**Finding the pressure that gives NaLi2F3 (Immm) a chosen volume per atom**

At which pressure does the volume per atom of NaLi2F3 (Immm) come to 9.211 Å³, within 0.040 Å³? This is answered with calculations using SevenNet-l3i5 in SevenNet 0.13.0. The choice is limited to 0, 1.5, 3, 4.5 and 6 GPa, because runs were possible only at these settings.

The search begins at 3 GPa, and the result there is 9.608 Å³. Up to this point the value was too high. It is known that pressure lowers the volume per atom, so the search moved to 6 GPa and obtained 9.212 Å³. This result, 9.212 Å³ at 6 GPa, lies close enough to 9.211 Å³, and the search stops here.